So for TaAlO4 (Cmc2_1), we're looking for the strain along [001] under uniaxial stress where the volume per atom comes out at 12.45 Å³, within 0.02 Å³. The runs are PBE, done in the unnamed plane-wave code. The choices are -3, -1.5, 0, +1.5 and +3 %. Those are the only settings we can run.

Start with 0 %. It comes out at 12.25 Å³.

Right now we are too low. Here is the physics: stretching a crystal usually gives it more volume. That points to +1.5 %. The result is 12.35 Å³.

Draw a straight line through the last two runs. It hits the target at about +3.0 %. The nearest setting we can use is +3 %. There we get 12.45 Å³.

That is inside the tolerance. We end the search after three runs.